At what biaxial strain in the (100) plane does the density of HfNb7C2N6 (Pmm2) come to 9.20 g/cm³, within 0.03 g/cm³? This is settled by calculations with VASP 6.6.1 using r2SCAN. It should be kept in mind that the available settings are limited to -3.6, -2.4, -1.2 and 0 %.

The first run, at 0 %, gives 8.85 g/cm³. The result so far was too low, and since stretching a crystal usually lowers its density, the next run used −1.2 %, which gave 9.03 g/cm³. On a linear estimate the target lies at about −2.3 %, and at −2.4 %, the nearest setting available, one obtains 9.21 g/cm³. As this result falls within the tolerance around the target of 9.20 g/cm³, the search stopped at this point.